This section determines the strain along [110] under uniaxial stress that brings the density of Ba2TiSnO6 (Fm-3m) to 6.754 g/cm³, to within 0.008 g/cm³, using PET-MAD-S 1.6 as implemented in UPET 0.3.1. Calculations are available only at the settings -4.5, -3, -1.5 and 0 %.

A first calculation at 0 % gives a value of 6.647 g/cm³.

At this stage the value was too low. It is known that stretching a crystal usually lowers its density. The search therefore turned to -1.5 %, and the result was 6.701 g/cm³.

The last two results, joined by a straight line, point to about -3.0 %. Since the nearest available setting is -3 %, the next run is made there. It gives 6.755 g/cm³.

The result falls within the tolerance, which ends the search after three runs.